Looking among 12 strontium-doped crystals for a maximum gap near the Fermi level of 4.78 eV within 0.10 eV. Maximum gap near the Fermi level is calculated for one candidate at a time, with PBE in GPAW. Distance to the site's neighbours for each candidate, from earlier calculations:

| candidate | crystal structure | defect | mean distance to neighbours (Å) |
|---|---|---|---|
| CsRbCl2 | P4/mmm | Sr-doped, +2% biaxial strain in the (001) plane, cell of 32 atoms | 3.236 |
| NaH | I4/mmm | Sr-doped, +1% biaxial strain in the (001) plane, cell of 32 atoms | 2.480 |
| CsMnI3 | P6_3/mmc | Sr-doped, cell of 30 atoms | 4.084 |
| KZnP | P6_3/mmc | Sr-doped, −1% biaxial strain in the (0001) plane, cell of 24 atoms | 3.390 |
| Rb2CaSnCl6 | R3 | Sr-doped, cell of 30 atoms | 2.929 |
| CsKF2 | P4/mmm | Sr-doped, cell of 32 atoms | 2.484 |
| NaLiC2 | C2 | Sr-doped, cell of 24 atoms | 3.024 |
| BaNaPdH3 | P6_3/mmc | Sr-doped, cell of 36 atoms | 2.579 |
| RbCdF3 | cubic perovskite | Sr-doped, cell of 40 atoms | 2.907 |
| NaYS2 | R-3m | Sr-doped, cell of 28 atoms | 2.944 |
| BaNa2Si4 | Ima2 | Sr-doped, cell of 28 atoms | 3.594 |
| K2AgAs | Cmcm | Sr-doped, cell of 32 atoms | 3.747 |

For strontium-doped crystals, earlier results link a larger distance to the site's neighbours mostly to a smaller maximum gap near the Fermi level, which guides the next choice.

1. Sr-doped BaNa2Si4 first: 0.75 eV.
2. The result is too low, so Sr-doped CsKF2 follows, its distance to the site's neighbours smaller at 2.484 Å. Result 4.77 eV.

This crystal meets the target of 4.78 eV within tolerance. Search ends.